The goal is to find the uniaxial strain along z at which the volume per atom of PbSe (rock salt) comes to 30.36 Å³, give or take 0.04 Å³. The tool for this is r2SCAN, run in the unnamed code. The calculations could be run only at 0, +0.5, +1, +1.5, +2, +2.5 and +3 %.

At 0 %, the first calculation yields 29.48 Å³. So far the value is too low. Physics tells us that stretching a crystal usually gives it more volume. That points the search toward +0.5 %. The run there gives 29.62 Å³.

The last two runs define a straight line. It hits the target at roughly +3.14 %. At +3 %, the nearest setting, the value is 30.36 Å³. The value falls within the tolerance. With three runs, the search is complete.